The mean nearest-neighbour distance of 10 crystals of space group P3m1 is not yet known. One with 1.83 Å, within 0.04 Å, is wanted. They are calculated one at a time with PBE in CP2K. The mean atomic mass of each candidate is already known:

```
candidate,mean atomic mass (u)
ScAlP2,33
TiNbC,51
Nb2CoCuSn2,91
Al3Sb2As,67
NbBC2,32
Zr2CoCuSn2,90
HfTi2SnO8,43
AlIn2Sb3,104
Cd2HgTe2S,119
Zn2Hg2TeS3,94
```

Earlier results for crystals of space group P3m1 show that a higher mean atomic mass mostly goes with a larger mean nearest-neighbour distance. This guides the choice among the candidates.

The first candidate is Zr2CoCuSn2. Its mean nearest-neighbour distance comes out at 2.67 Å.

The value is too high. So the next pick is NbBC2, whose mean atomic mass is lower, at 32 u. It gives 1.85 Å.

This is the crystal that was sought. The search ends.